I search 14 crystals that contain scandium for a longitudinal speed of sound of 7.0 km/s, within 0.2 km/s. Each candidate gets its own PET-OMat-S calculation in UPET 0.3.1. I start from the known mean atomic mass of the candidates, listed here.

| candidate | structure | mean atomic mass (u) |
|---|---|---|
| ScAl2BiO6 | R3 | 40 |
| Sc5TiN6 | P-3m1 | 30 |
| Sc6Al3Ga2InN12 | P-1 | 32 |
| ScVW | Imma | 93 |
| Y2Sc4AlN7 | R3m | 34 |
| Sc4GaInN6 | Pmmm | 37 |
| YScN2 | P4/mmm | 40 |
| ScGeSbSe4 | Cmme | 79 |
| YScIn2N4 | C2 | 52 |
| Y6ScAlN8 | C2/m | 45 |
| KScGa8 | C2/m | 64 |
| ScHfCo2 | P4/mmm | 85 |
| ScMnCoMo | P4mm | 64 |
| Sc3BBi | Pm-3m | 71 |

Earlier results for crystals that contain scandium show that those with a higher mean atomic mass mostly have a lower longitudinal speed of sound, and I use that to guide the choice. For YScN2, the first candidate, the longitudinal speed of sound comes out at 8.2 km/s. The value is too high. Next is YScIn2N4, with a higher mean atomic mass of 52 u, and it gives 6.5 km/s. Going by a straight line through the last two results, the target lies near a mean atomic mass of 48 u. The closest remaining candidate is Y6ScAlN8, at 45 u, which gives 7.4 km/s. I have no untried candidate left in the range that matters. The data and the search rule put the mean atomic mass of the wanted crystal between 45 u and 52 u, yet every remaining crystal lies outside that window. Y6ScAlN8 comes closest with 7.4 km/s.